Among 9 crystals of two elements, we searched for one with a density of 4.02 g/cm³, within 0.20 g/cm³, calculating the density with revPBE+D3 in GPAW 26.7.0 for one candidate at a time.

Each candidate is listed below together with its known mean atomic mass.

```
candidate         mean atomic mass (u)
GaP (wurtzite)                    50.3
TiO2 (P4_2/mnm)                   26.6
GaN (wurtzite)                    41.9
TaS2 (CdI2 type)                  81.7
GaAs (wurtzite)                   72.3
BN (P6_3/mmc)                     12.4
SiC (wurtzite)                    20.0
ScF3 (ReO3 type)                  25.5
TaS2 (P6_3/mmc)                   81.7
```

Earlier results for crystals of two elements showed that those with a higher mean atomic mass mostly had a higher density. This trend guided the choice of candidates. The first candidate was ScF3, with a calculated density of 2.54 g/cm³. The value lay below the target, and the search moved to a higher mean atomic mass. The candidate GaP, with a mean atomic mass of 50.3 u, gave 3.99 g/cm³. The result met the target of 4.02 g/cm³ within the tolerance, and this crystal was taken as the one sought.